Question: which pressure brings the net spin moment per atom of CrSb (NiAs type) to 1.093 μB, within 0.008 μB? Method: LDA in VASP. Only 0, 5, 10 and 15 GPa can be used as settings.

The first calculation is done at 10 GPa. It gives 1.043 μB. The result is too low. With only one point, the direction is unknown. A second run at 15 GPa gives 1.000 μB.

By a straight line through the last two results, the target lies at about 4.2 GPa. 5 GPa is the nearest setting that can be used. It gives 1.092 μB. The search ends here, after three runs. The result is within the tolerance.